Among 14 crystals of two elements, I looked for one with a longitudinal speed of sound of 3.578 km/s, within 0.100 km/s, calculating one at a time with PET-OMAD-S in UPET 0.3.1.

Earlier calculations already give the volume per atom of every candidate, listed below.

```
candidate    structure  volume per atom (Å³)
OsP4            P2_1/c                15.275
PtPb         NiAs type                21.959
CrMo         CsCl type                13.285
ZrAl            P4/mmm                18.777
CuSe         rock salt                16.029
Pd3Rh       Cu3Au type                14.269
YAu2            I4/mmm                20.141
LaAg2      cubic Laves                22.204
InS               Pnnm                23.061
GeO2          P4_12_12                14.822
Ge9Pb               Cm                24.381
LaY3        Cu3Au type                31.912
Al3Ir       Cu3Au type                14.291
SiSe2            I-42d                25.373
```

Among crystals of two elements, a larger volume per atom has mostly gone with a lower longitudinal speed of sound in earlier results. That steered which candidate I picked next.

First up was Al3Ir, with a result of 5.664 km/s. Since the result was too high, I moved to a crystal with a larger volume per atom, InS (23.061 Å³), and got 3.337 km/s. A linear estimate from the last two results gives a volume per atom of about 22.153 Å³. The nearest candidate still left was LaAg2 (22.204 Å³), which gave 3.187 km/s. Against the rule of thumb, LaAg2 took the result further from the target, which shows that the volume per atom isn't all that matters. Since the result was too low, I moved to a crystal with a smaller volume per atom, YAu2 (20.141 Å³), and got 3.535 km/s. This one fits, and the search ended after four runs.